# Finding the biaxial strain in the (001) plane that gives MnFeCo2 (Imm2) a chosen maximum atomic spin moment

We want to find the biaxial strain in the (001) plane at which MnFeCo2 (Imm2) has a maximum atomic spin moment of 2.65 μB, give or take 0.01 μB. To get there we run PBEsol calculations in VASP. Keep in mind that runs are possible only at -2.4, -1.2, 0, +1.2 and +2.4 %, and at no other setting.

We begin at 0 %, which gives 2.73 μB. The value is above the target, and one point doesn't show us the direction. A second run at −2.4 % gives 2.55 μB. A straight line through the last two runs reaches the target at about −1.1 %. The nearest setting we can use is −1.2 %, and it gives 2.65 μB. That is within the tolerance of the target, so the search ends here.

For reference, the table collects all of those runs in sequence.

```
strain (%)  max. spin moment of an atom (μB)
0                                       2.73
−2.4                                    2.55
−1.2                                    2.65
```